**Matching a target mean nearest-neighbour distance within crystals that contain cobalt**

Goal: among 12 crystals that contain cobalt, find one whose mean nearest-neighbour distance is 2.56 Å, allowing 0.02 Å either way. We run PBEsol in SIESTA 5.4.2 for one candidate at a time.

We already have the mean atomic mass for each candidate, so we list it here:

```
candidate           mean atomic mass (u)
ZnCo3C (Pm-3m)                     50.84
CoRu (Pmm2)                        80.00
FeCo3 (Pmm2)                       58.16
Ta2Co3Mo3 (Amm2)                  103.32
Co2Ni2RuSi10 (R3m)                 41.14
CoCu5Sn6 (P-3m1)                   90.74
Co4Si3Ge (R3)                      49.08
Co2Ni9Pt (P4/mmm)                  70.10
CaMgCo4S8 (F-43m)                  39.76
CoNi6PtSi8 (Pm)                    51.93
CoNiW2 (Pmmm)                     121.33
Mn3Co3S2O4 (C2/m)                  39.14
```

Among crystals that contain cobalt, a higher mean atomic mass has mostly gone together with a larger mean nearest-neighbour distance in earlier results, which helps guide the choice here. The first candidate, Co4Si3Ge, gives 2.32 Å. To bring the value up, we choose a crystal with a higher mean atomic mass, namely CoRu (80.00 u). The result is 2.49 Å. A linear estimate from the last two results points to a mean atomic mass of roughly 92.73 u. The closest remaining candidate is CoCu5Sn6, at 90.74 u, which gives 2.57 Å. The result falls inside the tolerance, so this crystal is the one we were after.